Crystals of space group R3m that contain sulfur screened by electronic permittivity

The question was which of 9 crystals of space group R3m that contain sulfur had an electronic permittivity of 7.184, within 0.080. It was answered by PBEsol calculations in the unnamed plane-wave code, one candidate after another.

Before the search, the minimum direct gap of each candidate was already known from earlier calculations:

```
candidate   minimum direct gap (eV)
ZnS                             2.1
Zn3CdSeS3                       1.4
Al2CS                           1.7
Be4CdSe2S3                      2.1
Mg2SeS                          2.7
CuCSN                           2.4
AuCSN                           1.4
Zn3BeSeS3                       2.4
AgCSN                           2.5
```

For crystals of space group R3m that contain sulfur, earlier results indicated that the electronic permittivity is mostly lower where the minimum direct gap is larger. This was used to pick candidates. First, Be4CdSe2S3 was calculated, giving 5.982. The value fell short of the target, so the search moved to a smaller minimum direct gap, taking Al2CS (1.7 eV). It gave 7.197. This crystal satisfied the target within the tolerance, and no further candidates were checked.